Which of 11 crystals that contain potassium has a formation energy within 0.100 eV/atom of -2.253 eV/atom? Candidates are calculated one by one with MACE-MPA-0 in MACE. The volume per atom of each candidate is known from earlier calculations and is listed below.

```
candidate           volume per atom (Å³)
CsKSnCl6 (F-43m)                   32.25
K2HfRuO6 (Fm-3m)                   13.11
KNbS3 (R3m)                        24.31
K2HgSnI6 (P4/mmm)                  45.98
KLuTi2O6 (Amm2)                    12.15
K2SrTa2O7 (I4/mmm)                 14.92
KCdSb (P4/nmm)                     33.19
KNi2Hg9 (P6/mmm)                   25.17
KZr2BiO6 (C2/m)                    18.93
KNaTaNbO6 (R3)                     14.71
K3Ag3Bi2 (P-6m2)                   32.69
```

The choice is guided by earlier results for crystals that contain potassium: a higher formation energy is mostly found where the volume per atom is larger.

KLuTi2O6 is calculated first and gives -3.121 eV/atom. The result is too low, so the next candidate has a larger volume per atom: KZr2BiO6, at 18.93 Å³. It gives -2.621 eV/atom. Joining the two most recent results by a straight line indicates a volume per atom of about 23.92 Å³. Among those left, KNbS3 (24.31 Å³) lies nearest and gives -0.953 eV/atom. No remaining candidate has a volume per atom between 18.93 Å³ and 24.31 Å³, which is where the results and the search rule place the wanted crystal. The search therefore ends without a match after three runs. Of the crystals computed, KZr2BiO6 came closest, with -2.621 eV/atom.